We look for a crystal among 8 crystals that contain phosphorus with a band gap of 0.821 eV. A result within 0.090 eV counts. Each candidate is calculated on its own with LDA in SIESTA. The relaxation of the structures was done beforehand, with PBEsol. For each candidate, the mean atomic mass is known in advance. The values are listed here.

```
candidate          mean atomic mass (u)
SrSnP (P4/nmm)                       79
Pd3P (Pnma)                          88
LiMnPO4 (I-4)                        22
NaLi5P2 (P3m1)                       15
LiPS2 (P-3m1)                        26
Na2PS3 (C2/m)                        29
GaIn3As3P (Pm)                       84
Na4Mn4As3P (Pmm2)                    47
```

I used a trend from earlier results for crystals that contain phosphorus. In these, a higher mean atomic mass mostly comes with a smaller band gap. First we calculate LiMnPO4. It gives 2.191 eV. That value is too high. We move to a higher mean atomic mass and take Na4Mn4As3P, whose mean atomic mass is 47 u. The result is 0.000 eV. That value is too low. We move to a lower mean atomic mass and take LiPS2, whose mean atomic mass is 26 u. The result is 0.831 eV. That matches the target of 0.821 eV within the tolerance. The search ends with this crystal.